**GaAlN2 (R3m): electron affinity against thickness of a film with (11-20) faces**

Problem: find the thickness of a film with (11-20) faces at which the electron affinity of GaAlN2 (R3m) reaches 3.173 eV within 0.020 eV. The electron affinity is calculated with HSE06 in the unnamed code. The atomic positions and cell shapes come from an earlier relaxation with r2SCAN. Runs can be performed at 4.7, 6.3, 7.8 and 9.4 Å, and at no other setting.

Run 1: at 4.7 Å, result 3.419 eV. With 7.8 Å, the next run gives 3.115 eV. This setting was chosen because the first run, made at the outermost available setting, gave a value above the target, which leaves settings on one side only. With the target enclosed between the values at 4.7 Å and 7.8 Å, the next setting is 6.3 Å, which lies between them. It yields 3.162 eV. The deviation from 3.173 eV is within the tolerance. The search is complete after three runs.

Every run from the preceding description appears in the table below, in sequence.

| thickness (Å) | electron affinity (eV) |
|---|---|
| 4.7 | 3.419 |
| 7.8 | 3.115 |
| 6.3 | 3.162 |